### Choosing the pressure that gives C (diamond) a target mean nearest-neighbour distance

The task: find the pressure at which C (diamond) has a mean nearest-neighbour distance of 1.5360 Å, give or take 0.0007 Å. Each trial is a PBEsol calculation run in VASP. The available settings are limited to 0, 4, 8 and 12 GPa.

Our first try is at 0 GPa, and it comes out at 1.5401 Å. The current value is too high, and pressure usually brings the atoms closer together. Both together point to 8 GPa as the next setting. Running it gives 1.5313 Å. The last two runs define a straight line that meets the target at around 3.7 GPa. At 4 GPa, the closest setting, we get 1.5356 Å. This meets the target of 1.5360 Å within the tolerance, which took three runs in all.